A target mean nearest-neighbour distance among crystals of space group P3m1

A mean nearest-neighbour distance of 2.060 Å, within 0.020 Å, is sought among 8 crystals of space group P3m1. Candidates are calculated one after another with MACE-MPA-0+D3(BJ) in MACE. The mean atomic mass of each candidate is already known. It is listed below.

| candidate | mean atomic mass (u) |
|---|---|
| MgZn2Cd3O6 | 49 |
| WMoSe3S | 91 |
| GaBSbP | 58 |
| Zn2Cd4SeS5 | 68 |
| Hf5SeS9 | 84 |
| Ga2TeSe | 87 |
| ZrAsBr | 82 |
| Al4TeSe2S | 53 |

In crystals of space group P3m1, the mean atomic mass and the mean nearest-neighbour distance mostly rise together, as earlier results show. Those with a higher mean atomic mass thus tend to have a larger mean nearest-neighbour distance. This guided the search. Zn2Cd4SeS5 is calculated first. Its mean nearest-neighbour distance comes out as 2.454 Å. The value is too high. The search moves to a lower mean atomic mass. MgZn2Cd3O6, with 49 u, gives 2.047 Å. This is the crystal that was looked for. No further crystals were checked.